A search over biaxial strain in the (100) plane for a chosen mean nearest-neighbour distance of NbGaS4 (P2/m)

Calculations with PBE+D3(BJ) in VASP were used to determine at which biaxial strain in the (100) plane the mean nearest-neighbour distance of NbGaS4 (P2/m) came to 2.4063 Å, within 0.0005 Å. Only the settings -1.5, -1, -0.5 and 0 % were available for the runs.

The search began at -1.5 %, which gave 2.4036 Å. At this stage the result was too low. It is known that stretching a crystal usually moves its atoms apart, so the search moved to -1 %. There the value was 2.4063 Å. That value was close enough to 2.4063 Å, and no further runs were made. In total the search took two runs.